We search 8 crystals that contain gallium for a Young's modulus of 76.61 GPa, within 6.00 GPa, with one SevenNet-l3i5 calculation in SevenNet per candidate.

The formation energy of each candidate, known from earlier calculations, is listed below.

```
candidate      structure  formation energy (eV/atom)
AlGa2In2As5           Cm                       -0.33
Lu2AlGaB8           Amm2                       -0.42
Al5GaAs5P           P3m1                       -0.25
Sr4Al3GaGe4        P-6m2                       -0.49
AlGa2InSb2As2         Cm                       -0.24
Mg4GaCuO6           P2/m                       -2.10
GaHgSbTe             R3m                       -0.17
AlGa3In2Sb6           Cm                       -0.13
```

For crystals that contain gallium, earlier results indicate that the Young's modulus is mostly lower where the formation energy is higher. This guides the choice.

The first candidate, GaHgSbTe, gives 34.88 GPa. This is too low, so a crystal with a lower formation energy follows: Sr4Al3GaGe4 (-0.49 eV/atom), which gives 58.08 GPa. The value falls short of the target, so Mg4GaCuO6, with a lower formation energy of -2.10 eV/atom, comes next and gives 185.55 GPa. After three runs, the search (target: 76.61 GPa) ended without a match. The results and the guiding rule point to a formation energy between -2.10 eV/atom and -0.49 eV/atom, yet no remaining candidate lies in that interval. The closest result was 58.08 GPa, for Sr4Al3GaGe4.